### Which isotropic strain gives HgF2 (fluorite) the wanted width of the top valence band

Here is how I found the isotropic strain at which HgF2 (fluorite) has a width of the top valence band of 0.25 eV, to within 0.01 eV. All runs were done with PBEsol in the unnamed code. Runs are possible only at -3, -0.5, 0 and +0.5 %, so that is the set of settings to choose from.

The first setting was 0 %, with a result of 0.27 eV. This was above the target, but with only one run I could not tell which direction to take, so I tried +0.5 % next and got 0.25 eV. Since this lies within the tolerance, the search was complete after two runs.